This search concerns 10 crystals of space group R3m, of which one with an elastic constant C12 within 2.0 GPa of 30.0 GPa is to be found. Each candidate is evaluated separately in UPET with PET-MAD-S 1.6. For each candidate, the mean nearest-neighbour distance has been obtained in earlier calculations. These values are listed here.

| candidate | mean nearest-neighbour distance (Å) |
|---|---|
| HfNbSiC | 2.346 |
| Al4Sb3As | 2.594 |
| CdCu4S5 | 2.275 |
| Al5As2P2N | 2.252 |
| CaScGaN2 | 2.180 |
| Al3In2As3P2 | 2.464 |
| AlIn4Sb3N2 | 2.388 |
| Ge4Pb7C3 | 2.497 |
| In5Sb4As | 2.769 |
| InAgSn | 2.979 |

The choice of candidates is guided by earlier results for crystals of space group R3m, in which a larger mean nearest-neighbour distance mostly goes with a lower elastic constant C12. A first calculation for Ge4Pb7C3 gave an elastic constant C12 of 33.9 GPa. To bring the value down, the search moved to a larger mean nearest-neighbour distance: Al4Sb3As, with 2.594 Å, gave 34.8 GPa. Contrary to expectation, Al4Sb3As gave a result further from the target, so the mean nearest-neighbour distance cannot serve as the sole guide. Further candidates are considered. As the last result is too high, In5Sb4As, with a larger mean nearest-neighbour distance (2.769 Å), was calculated next and gave 30.5 GPa. The target of 30.0 GPa is thereby met within the tolerance, and this crystal is identified as the one sought.